# Co2PdPt (Cmmm): strain along [001] under uniaxial stress required for a target uniaxial stress

The aim is the strain along [001] under uniaxial stress that brings the uniaxial stress of Co2PdPt (Cmmm) to 3.33 GPa, within 0.30 GPa. Calculations with EAM in LAMMPS answer this. Computations were restricted to -2, -1, +1 and +2 %.

The first run, at +1 %, gives 1.65 GPa. As more stretching needs more tensile stress and the result so far is too low, the search moves to +2 %, giving 3.13 GPa. The target of 3.33 GPa is thus met within tolerance, after two runs.